# Locating a prescribed minimum direct gap among crystals that contain indium

A search was undertaken among 12 crystals that contain indium for a minimum direct gap of 2.2 eV, within 0.1 eV. Candidates are treated individually, with G0W0@PBE in VASP 6.6.1. Structural relaxation had been carried out in advance with PBE, and the resulting geometries were used as given.

The table below gives the known mean atomic mass for every candidate.

| candidate | structure | mean atomic mass (u) |
|---|---|---|
| Ga3InP4 | P3m1 | 56 |
| InCu7O4 | C2/m | 52 |
| GaIn2BN4 | Pm | 46 |
| Sc2GaInO6 | R3 | 37 |
| ScAl2InN4 | P3m1 | 34 |
| ScInCu2O4 | P2/m | 44 |
| AlIn2N3 | I-4m2 | 50 |
| AlGaIn2P4 | P-4m2 | 56 |
| ScGaInN3 | P3m1 | 45 |
| GaIn2BN4 | Cm | 46 |
| Ga2InN3 | Imm2 | 49 |
| AlGaIn2O6 | P-6m2 | 42 |

Earlier results for crystals that contain indium show that those with a higher mean atomic mass mostly have a smaller minimum direct gap, and this guides the choice of candidates.

The first candidate is InCu7O4, whose minimum direct gap comes out as 0.7 eV.

Because the result is too low, a candidate with a lower mean atomic mass followed, namely ScInCu2O4 with 44 u. The calculated value is 2.4 eV.

Joining the last two results by a straight line gives a mean atomic mass of about 45 u for the target. Among those left, ScGaInN3 (45 u) is nearest, and its result was 2.3 eV.

This identifies the crystal sought, and no further candidates need to be examined.